# Adjustment of pressure to reach a prescribed volume per atom for MgZnIn4O8 (F-43m)

For MgZnIn4O8 (F-43m), the pressure giving a volume per atom of 12.9 Å³ within 0.1 Å³ is located with PBE calculations in GPAW 26.7.0. Runs are restricted to 0, 3, 6 and 9 GPa, and no other settings can be used.

A first run is made at 0 GPa, giving 13.2 Å³. It is known that pressure lowers the volume per atom. With the current value too high, 6 GPa was therefore chosen next, and 12.6 Å³ was obtained.

From a straight line through the last two results, the target is expected at about 3.0 GPa. The run at 3 GPa, the nearest possible, gives 12.9 Å³. The target is met at 3 GPa with 12.9 Å³. In all, three runs were made.